### Matching the volume per atom of CoMoSi (P-62m) to a target by changing the strain along [11-20] under uniaxial stress

This section finds the strain along [11-20] under uniaxial stress that gives CoMoSi (P-62m) a volume per atom of 12.761 Å³. The tolerance is 0.007 Å³. PBE calculations in VASP are used. Only the settings -1.5, -0.75, 0, +0.75 and +1.5 % can be used.

We start at 0 %. The result is 12.685 Å³.

The last result is too low, and stretching a crystal usually gives it more volume. The next setting is +1.5 %. It yields 12.756 Å³. This value is within the tolerance of the target. The search took two runs in total.